**Setting the mean nearest-neighbour distance of ZrSiO4 (I4_1/amd) by varying the pressure**

Calculations with PBEsol in VASP are used to find a pressure for ZrSiO4 (I4_1/amd). At that setting, the mean nearest-neighbour distance should equal 1.705 Å within 0.002 Å. Only the settings 0, 5, 10 and 20 GPa can be computed. Values between them are not available.

The first run, at 0 GPa, gives 1.715 Å.

So far the result is too high. It is known that pressure usually brings the atoms closer together. The search therefore moves to 10 GPa. The value there is 1.695 Å.

A linear estimate from the last two results points to about 5.0 GPa. We take the closest setting, 5 GPa, and obtain 1.705 Å.

The target of 1.705 Å is thus met. The search required three runs.